The aim is a mean nearest-neighbour distance of 2.0580 Å for ScFeBi2O6 (R3), within 0.0006 Å. The biaxial strain in the (0001) plane required is searched for with PBEsol in VASP 6.6.1. No settings other than -1, -0.5, 0, +0.5 and +1 % were considered in the runs.

Starting at +1 %, a value of 2.0650 Å is obtained.
So far the value is too high. +0.5 % is tried next, since stretching a crystal usually moves its atoms apart. It gives 2.0623 Å.
A linear estimate from the last two runs places the target at about -0.30 %, so the nearest available setting, -0.5 %, is used. It gives 2.0567 Å.
Since the target is bracketed by the runs at -0.5 % and +0.5 %, the next run is made at 0 %, between the two. It yields 2.0595 Å.
Neither -0.5 % nor 0 %, adjacent among the available settings, gives a result within the tolerance, although the target of 2.0580 Å lies between them. The closest result, 2.0567 Å, is obtained for -0.5 %. The target would be reached at about -0.27 % on a linear estimate.